For YScGa2O6 (P-3m1), the biaxial strain in the (10-10) plane is adjusted until the calculated minimum direct gap lies within 0.030 eV of 2.736 eV. All runs use revTPSS in VASP 6.6.1. Before the calculations reported here, each structure was relaxed using r2SCAN. Runs can be performed at -3, -1.5, 0, +1.5 and +3 %, and at no other setting.

The first run, at +1.5 %, gives 2.912 eV. The value exceeds the target, and the direction of the dependence is not yet known. A second run at −1.5 % gives 3.200 eV. A straight line through the last two runs reaches the target at about +3.3 %. The nearest available setting is +3 %, which gives 2.753 eV. With this result the target of 2.736 eV is reached within the tolerance, and the search stops.

The table gives every run in order of execution.

```json
[
  {"strain (%)": 1.5, "minimum direct gap (eV)": 2.912},
  {"strain (%)": -1.5, "minimum direct gap (eV)": 3.200},
  {"strain (%)": 3, "minimum direct gap (eV)": 2.753}
]
```